# Searching crystals that contain silicon for a target maximum zone-centre phonon frequency without LO shift

Calculations with PET-OMat-S in UPET 0.3.1, performed for one candidate at a time, were used to find which of 10 crystals that contain silicon has a maximum zone-centre phonon frequency without LO shift of 893 cm⁻¹, within 20 cm⁻¹. Earlier calculations provide the mean nearest-neighbour distance for every candidate, as given below.

```
candidate,structure,mean nearest-neighbour distance (Å)
TiSiC2,P-4m2,1.953
SiGe3Sn2N8,Pm,1.851
ScVSi2,Pmc2_1,2.489
MgSi2GeAs4,I-4,2.460
W3MoSi7Ge,Pm,2.608
Co4Ni4Si3Ge,Pm,2.317
MgSiAs2,Pna2_1,2.434
NbW2Si6,C222,2.562
VCo2Si2,I4/mmm,2.321
Hf3SiGe2N8,Pm,1.884
```

In earlier results for crystals that contain silicon, those with a larger mean nearest-neighbour distance were mostly found to have a lower maximum zone-centre phonon frequency without LO shift, and the candidates were selected accordingly.

We began with Co4Ni4Si3Ge, whose maximum zone-centre phonon frequency without LO shift comes out as 392 cm⁻¹. Being too low, the value calls for a smaller mean nearest-neighbour distance. For SiGe3Sn2N8, with 1.851 Å, the result is 900 cm⁻¹. After two runs, SiGe3Sn2N8 gives 900 cm⁻¹, which meets the target of 893 cm⁻¹.